The question was at which strain along [0001] under uniaxial stress the density of CoPd (P3m1) reached 10.31 g/cm³, within 0.01 g/cm³. It was answered with EAM calculations in LAMMPS. Runs were available for -2.4, -1.2, 0, +1.2 and +2.4 %, and only for these.

At -1.2 %, the starting point, the result was 10.48 g/cm³.
The result up to this point was too high, and stretching a crystal usually lowers its density. The search accordingly moved to 0 %, where the value was 10.43 g/cm³.
The straight line through the last two points crossed the target at about +2.9 %. At +2.4 %, the nearest setting, the result was 10.31 g/cm³.
With this the target of 10.31 g/cm³ was met within the tolerance, and the search stopped.

The runs described above are listed below in the order in which they were carried out.

| strain (%) | density (g/cm³) |
|---|---|
| -1.2 | 10.48 |
| 0 | 10.43 |
| 2.4 | 10.31 |